We seek the biaxial strain in the (001) plane at which the density of states near the Fermi level of ZrTi3NbN5 (I4mm) equals 0.333 states/eV per atom to within 0.007 states/eV per atom. The calculations use PBE as implemented in VASP 6.6.1. Runs are limited to -3, -1.5, 0, +1.5 and +3 %, and no intermediate settings are available.

A first calculation is made at 0 % and gives 0.411 states/eV per atom. This is too high, and a single run does not show which way to go, so a second run is made at −1.5 %. It gives 0.371 states/eV per atom. A straight line through the last two runs reaches the target at about −2.9 %. The nearest available setting is −3 %, which gives 0.338 states/eV per atom. The result is within the tolerance of the target value, so no further runs are needed.